We seek, among 14 crystals that contain ruthenium, one with a density of states near the Fermi level of 0.982 states/eV per atom (tolerance 0.040 states/eV per atom). Candidates are calculated one by one with revPBE in GPAW. Structural relaxation had been carried out beforehand with PBE. The table gives the known mean atomic mass of each candidate.

```
candidate    structure  mean atomic mass (u)
Sc2Cu3Ru3C2       P4mm                  60.8
AlCoRuGe          P4mm                  64.9
AlInCoRu          P4mm                  75.5
CuRu2           P4/mmm                  88.6
AlGaCoRu          P4mm                  64.2
TiRu         CsCl type                  74.5
CoNiPdRu          Pmmm                  81.3
Sc2Cu3Ru3C2       Pmmm                  60.8
AlCoRuSn          P4mm                  76.4
MnCo2RuPb2       P-3m1                 114.7
Ba2TaRuO6       P4/mmm                  65.3
ZrNiRuSi2        I-4m2                  61.4
Sc2Cu3Ru3C2      P-4m2                  60.8
LaRu2Si2        I4/mmm                  79.4
```

In earlier results for crystals that contain ruthenium, the mean atomic mass and density of states near the Fermi level mostly rise together, a higher mean atomic mass going with a higher density of states near the Fermi level. This shapes the choice.

1. Candidate 1 is CoNiPdRu, with a density of states near the Fermi level of 1.239 states/eV per atom.
2. The value is too high. Moving to a lower mean atomic mass, TiRu (74.5 u) gives 0.259 states/eV per atom.
3. A straight line through the last two results puts the target at a mean atomic mass of about 79.5 u. Of those left, LaRu2Si2 is nearest (79.4 u) and gives 0.447 states/eV per atom.

After three runs, the search ends without a match. The results and the guiding rule place the wanted mean atomic mass between 79.4 u and 81.3 u, but no remaining candidate lies within these bounds. Closest was CoNiPdRu, with 1.239 states/eV per atom.